Here we search for the biaxial strain in the (001) plane that brings the in-plane stress of PtS (P4_2/mmc) to −1.0 GPa, to within 0.2 GPa. Each trial is a calculation with SevenNet-0 in SevenNet. Only -2, -1, +1 and +2 % are available as settings for the runs, and any answer must be chosen from among them.

At −2 %, the starting point of the search, the result is −2.1 GPa. Since the result so far is too low and since more stretching needs more tensile stress, the sensible next step is +1 %. Running it gives 1.0 GPa. A straight line through the last two runs reaches the target at about −0.9 %. The nearest setting available is −1 %, and it gives −1.1 GPa. That result is close enough to the target, −1.0 GPa, and the search ends after three runs.

It helps to see the runs side by side, so the table that follows collects them in the order we ran them.

```
strain (%)  in-plane stress (GPa)
−2                           −2.1
1                             1.0
−1                           −1.1
```